### Setting the lattice parameter c of Ga3InSb4 (R3m): a search over pressure

Ga3InSb4 (R3m): the pressure is sought at which the lattice parameter c equals 43.2606 Å within 0.0900 Å. Runs use PBE in the unnamed plane-wave code. Runs are available only at 0, 2, 4 and 8 GPa.

First run, at 0 GPa: 43.8061 Å. Pressure usually shortens the lattice parameters. With the value too high, the next run uses 4 GPa and gives 42.7293 Å. By a linear estimate the target lies at about 2.0 GPa. The next run is at the nearest available setting, 2 GPa: 43.2180 Å. The target was 43.2606 Å. This result is within tolerance, and the search stops here.